# Finding the strain along [001] under uniaxial stress that gives Ni3PtSi3Ge (Pm) the wanted uniaxial stress

The question is at which strain along [001] under uniaxial stress the uniaxial stress of Ni3PtSi3Ge (Pm) reaches −4.312 GPa, within 0.400 GPa. I answered it with PBE calculations in SIESTA 5.4.2. We can only run at -3, -1.5, +1.5 and +3 %, which means the closest match among those is the best we can report.

The first run, at +3 %, gives 3.252 GPa. As the value is too high and more stretching needs more tensile stress, the search shifts to −1.5 %. That run gave −1.913 GPa. The linear estimate from the last two runs is about −3.6 %. I used the nearest available setting, −3 %, and got −4.133 GPa. Good enough, as it's inside the tolerance, and the search ends there.